This section shows how the pressure needed for a change in volume per atom of -0.44 % in C (diamond) can be found by calculation. We accept a deviation of 0.06 % and use LCBOP in LAMMPS 22 Jul 2025. The available settings are limited to 2, 4, 6 and 8 GPa, and the answer must be sought among these.

A first calculation is made at 8 GPa. The result is -1.73 %.

With the first run at an end of the range and its result too low, the remaining candidates lie on one side. 4 GPa is run next and gives -0.89 %.

The last two runs define a straight line, which crosses the target at approximately 1.9 GPa. At the nearest available setting, 2 GPa, we obtain -0.45 %.

With this result the target is met within the tolerance. In total the search required three runs.